At which pressure does the volume per atom of Li2PdI6 (I4/mmm) reach 33.52 Å³, within 0.10 Å³? We answer this with PBE calculations in VASP. Only the settings 0, 0.5, 1 and 1.5 GPa are available, so the search is limited to these values.

The first run, at 0 GPa, gives 36.35 Å³. Because pressure lowers the volume per atom and the current value is too high, the next setting to try is 1 GPa. This yields 34.44 Å³.

The linear estimate from the last two runs puts the target near 1.48 GPa. We run at 1.5 GPa, the closest setting available, and get 33.50 Å³. That result is close enough to the target of 33.52 Å³, and we stop after three runs.